The task is to locate the strain along [001] under uniaxial stress at which Sc2InN3 (I4/mmm) reaches a volume per atom of 11.57 Å³, with a tolerance of 0.01 Å³. Calculations were done with PBEsol in Quantum ESPRESSO 7.5. Runs are available only at -2.4, -1.2, 0, +1.2 and +2.4 %.

First, at 0 %: 11.63 Å³. The value so far is too high. Since stretching a crystal usually gives it more volume, the next run moves to -1.2 %, which gives 11.56 Å³. Since this is within tolerance, the search ends after two runs. An exact value of 11.57 Å³ would correspond to roughly -1.03 %, interpolated between runs.